**A search for a set band gap across crystals that contain tin**

The task is to find which of 11 crystals that contain tin has a band gap of 2.2 eV, within 0.1 eV. We calculate the band gap one candidate at a time with PBE+D3(BJ) in Quantum ESPRESSO 7.5. We relax all structures with PBEsol before these calculations. The table below lists the known mean atomic mass of each candidate.

| candidate | mean atomic mass (u) |
|---|---|
| In3Sn2 (Fmmm) | 116.4 |
| SnSiO4 (I4_1md) | 35.1 |
| SnC (P6_3mc) | 65.4 |
| SiGeSnO6 (P1) | 35.0 |
| ZnSnN2 (R3m) | 53.0 |
| Si2GeSnO8 (P-4m2) | 31.3 |
| MgCdSn2O6 (R3) | 47.0 |
| Mg5SnO6 (Cm) | 28.0 |
| SnO2 (C222_1) | 50.2 |
| ZnSnAsP (P3m1) | 72.5 |
| SnO2 (Pbcn) | 50.2 |

For crystals that contain tin, earlier results link a higher mean atomic mass to a smaller band gap in most cases, and the search follows this trend. The first calculation, for Si2GeSnO8, returns a band gap of 3.4 eV. That is too high, so the next candidate has a higher mean atomic mass: ZnSnN2, at 53.0 u. It gives 0.0 eV. The straight line through the two latest results hits the target near a mean atomic mass of 39.0 u. SnSiO4, at 35.1 u, is the nearest remaining choice and returns 2.5 eV. The result exceeds the target. We move to a higher mean atomic mass and take SnO2 (C222_1) (50.2 u), which yields 2.2 eV. The result lies within the tolerance, so this is the crystal we look for, found after four runs.